Let's find a crystal among 12 crystals that contain indium whose bulk modulus is 56 GPa, within 2 GPa. We run UPET 0.3.1 with PET-OMat-S on one candidate at a time. The table below lists the volume per atom for each candidate, taken from earlier calculations.

```
candidate      structure  volume per atom (Å³)
AlIn2As2N           Imm2                  21.9
TiInAs2             P3m1                  27.1
Al3In2SbAs4          R3m                  27.2
In3Au2Sb             R3m                  25.4
Li4In2CoCu           R3m                  15.3
AlInAs2              R3m                  26.4
Al2In3As2P3           Cm                  25.1
Al2InB3As6            Cm                  19.5
Ga2InSb3            P3m1                  32.2
AlGa2In3As3P3       P31m                  25.1
AlGa2In3Te4S4         Pm                  27.8
ScInPd2          Heusler                  17.9
```

To choose the next candidate, we lean on earlier results for crystals that contain indium, which show that those with a larger volume per atom mostly have a lower bulk modulus.

The first candidate is Al2InB3As6, which gives 78 GPa. The result exceeds the target, so a larger volume per atom is needed. Al2In3As2P3 has 25.1 Å³ and gives 62 GPa. Linearly, the last two results point to a volume per atom near 27.2 Å³. The closest candidate still open is Al3In2SbAs4 at 27.2 Å³, which gives 54 GPa. This is the one, so we stop the search here.